To find which of 16 crystals of space group P4/mmm has a formation energy of -0.7296 eV/atom within 0.1000 eV/atom, candidates are calculated one at a time with LDA in VASP. The candidates and their mean nearest-neighbour distance, as found in earlier calculations, are as follows.

```
candidate   mean nearest-neighbour distance (Å)
TiW3                                       2.71
Al2CuRh                                    2.55
Mg2PbBiBr3                                 2.90
TiAgIr2                                    2.71
TiCrPb2O6                                  2.06
Sr2MgTeO6                                  2.05
MgZnO2                                     2.10
TaNbRu6                                    2.71
ZnIn2AgPt4                                 2.75
NiPt                                       2.58
YInN2                                      2.37
TiTaW2Mo4                                  2.71
Sr2HfSnO6                                  2.19
TiTaIr2                                    2.67
Ti2SnPbO6                                  2.10
ZnHg                                       2.78
```

For crystals of space group P4/mmm, earlier results suggest that the formation energy is mostly higher where the mean nearest-neighbour distance is larger. The choice of candidates follows this trend. The calculation for TiAgIr2, the first candidate, gives -0.3387 eV/atom. To bring the value down, a crystal with a smaller mean nearest-neighbour distance is chosen: NiPt, at 2.58 Å. It gives -0.0775 eV/atom. The result for NiPt moved away from the target, against the rule of thumb, so the mean nearest-neighbour distance is not all that counts. The search continues. To bring the value down, a crystal with a smaller mean nearest-neighbour distance is chosen: YInN2, at 2.37 Å. It gives -1.0233 eV/atom. Since the value is too low, the search turns to a larger mean nearest-neighbour distance, choosing Al2CuRh (2.55 Å). It gives -0.6697 eV/atom. This meets the target: Al2CuRh gives -0.6697 eV/atom. In all, four runs were needed.